# Determination of the strain along [010] under uniaxial stress that yields a prescribed volume per atom in ZrTiSe4 (P2/m)

For ZrTiSe4 (P2/m), the strain along [010] under uniaxial stress giving a volume per atom of 22.96 Å³ within 0.03 Å³ is searched for, using vdW-DF3-opt2 as implemented in Quantum ESPRESSO. The settings considered here are restricted to -3, -2, -1 and 0 %.

An initial run is made at 0 % and results in 23.15 Å³. It is known that stretching a crystal usually gives it more volume. With the current value too high, the calculation was therefore repeated at -2 %, which yielded 22.88 Å³. A straight line through the last two runs reaches the target at about -1.4 %. The nearest available setting, -1 %, gives 23.02 Å³. The search therefore ends without a suitable setting. Although 22.96 Å³ is bracketed by the results for -2 % and -1 %, neither is close enough. -1 % comes nearest, giving 23.02 Å³. By linear interpolation, the target would be reached at about -1.4 %.